# Dependence of the density of TiMo2 (Fmmm) on biaxial strain in the (010) plane

The biaxial strain in the (010) plane at which the density of TiMo2 (Fmmm) reaches 8.25 g/cm³, within 0.01 g/cm³, is determined from PBE calculations performed with CP2K. The search was confined to the discrete settings 0, +0.5, +1 and +1.5 %.

A value of 8.29 g/cm³ results from the initial calculation at 0 %. +1 % was tried next, because the value so far was too high and stretching a crystal usually lowers its density. It gave 8.21 g/cm³. A linear estimate from the last two runs places the target near +0.50 %, so the closest available setting, +0.5 %, is used next and yields 8.25 g/cm³. This result is within the tolerance, so the search was concluded.